Which crystal, of 11 crystals that contain gallium, reaches a minimum direct gap of 0.7 eV, within 0.1 eV? Candidates are calculated singly with r2SCAN in VASP. Earlier calculations give the volume per atom of each candidate:

| candidate | structure | volume per atom (Å³) |
|---|---|---|
| YGa5N6 | P-3m1 | 10.28 |
| AlGa2As3 | P3m1 | 22.81 |
| YSc2GaN4 | R-3m | 11.72 |
| Al3Ga5As8 | Cm | 22.80 |
| Li3AlGa2O6 | P-31m | 8.75 |
| BaGaBO4 | Pnma | 12.47 |
| LiGaC | half-Heusler | 10.10 |
| GaPO4 | Pnma | 10.55 |
| AlGaSbAs | P3m1 | 25.83 |
| TiGaAu | half-Heusler | 18.46 |
| GaAl3N4 | P3m1 | 10.65 |

Earlier results for crystals that contain gallium show that those with a larger volume per atom mostly have a smaller minimum direct gap. This guides the choice of candidate.

For TiGaAu, the first candidate, the minimum direct gap comes out as 1.1 eV. Too high. Next comes AlGa2As3, with a larger volume per atom of 22.81 Å³. Result: 1.2 eV. AlGa2As3 goes against the rule of thumb: its result lies further from the target. The volume per atom alone does not decide. The search goes on. Since the value is too high, AlGaSbAs is tried next for its larger volume per atom of 25.83 Å³. It gives 0.7 eV. That matches 0.7 eV within the tolerance. The search stops after three runs.